Search among crystals with the antifluorite structure for a given minimum optical phonon frequency

The aim is to find which of 11 crystals with the antifluorite structure has a minimum optical phonon frequency of 263.9 cm⁻¹, within 7.0 cm⁻¹. The minimum optical phonon frequency is calculated for one candidate at a time with SevenNet-l3i5 in SevenNet. The table lists the mean nearest-neighbour distance of each candidate, taken from earlier calculations.

| candidate | mean nearest-neighbour distance (Å) |
|---|---|
| Na2Se | 2.9642 |
| V2Ni | 2.4019 |
| Li2Se | 2.6250 |
| Al2Mo | 2.6537 |
| Mg2Si | 2.7542 |
| Ni2Si | 2.3005 |
| Li2O | 2.0148 |
| Ta2Ni | 2.5547 |
| Pt2Si | 2.4863 |
| Ti2Ni | 2.5237 |
| Ba2Si | 3.4965 |

The candidates are crystals with the antifluorite structure. For such crystals with the antifluorite structure, earlier results link a larger mean nearest-neighbour distance with a lower minimum optical phonon frequency in most cases. The choice relies on this link.

The first candidate is Ba2Si, with a minimum optical phonon frequency of 48.5 cm⁻¹. To bring the value up, Ti2Ni is calculated next, with a smaller mean nearest-neighbour distance of 2.5237 Å. It yields 195.4 cm⁻¹. Fitting a straight line to the last two points gives a target mean nearest-neighbour distance near 2.0701 Å. Li2O, with 2.0148 Å, is the nearest candidate left and gives 369.3 cm⁻¹. Joining the two most recent results by a straight line indicates a mean nearest-neighbour distance of about 2.3232 Å. Among those left, Ni2Si (2.3005 Å) lies nearest and gives 209.6 cm⁻¹. The search ends without a match. Judging from the results so far and the rule guiding the search, the wanted crystal should have a mean nearest-neighbour distance between 2.0148 Å and 2.3005 Å, but none of the remaining candidates falls in that range. The closest result was that of Ni2Si, at 209.6 cm⁻¹.